We look for a crystal with a volume per atom of 13.283 Å³, give or take 0.500 Å³, among 15 crystals of space group P-3m1. Each candidate is calculated in turn with PBEsol in VASP. For every candidate we already know the mean atomic mass, as listed below.

```
candidate,mean atomic mass (u)
CrNiSe2,67.16
MnZnTe2,93.88
Al2Pt9Ge,156.86
La3CdHg2,155.05
Mg2ZnTe3,82.80
ZrZn2Cu3,68.77
ZnCu2SnO4,46.90
InAu3,176.43
Al2CuPt,78.15
In2BSb3,100.95
Mg2SnO3,35.89
Hf4Al2CN,99.24
ScInW2O8,54.62
Fe2Ni,56.79
Lu2GaInO6,63.05
```

Earlier results suggest a useful rule for crystals of space group P-3m1: those with a higher mean atomic mass mostly have a larger volume per atom. The search followed this rule.

The search begins with Hf4Al2CN. Its volume per atom is 15.805 Å³. To bring the value down, we take Al2CuPt, which has a lower mean atomic mass (78.15 u). This gives 15.912 Å³. Here the result for Al2CuPt went against the trend in mean atomic mass, moving away from the target. We take this into account and continue. Since the value is too high, the next choice is Fe2Ni, with a lower mean atomic mass of 56.79 u. Its result is 10.977 Å³. The next candidate is chosen with a straight line through the last two results, which meets the target at a mean atomic mass of about 66.77 u. This is closest to CrNiSe2 (67.16 u), which gives 15.544 Å³. A straight-line estimate through the latest two results gives a mean atomic mass of about 62.03 u. Of the candidates not yet calculated, Lu2GaInO6 lies nearest, at 63.05 u, and yields 13.425 Å³. This is the crystal we were looking for, so the search ends here.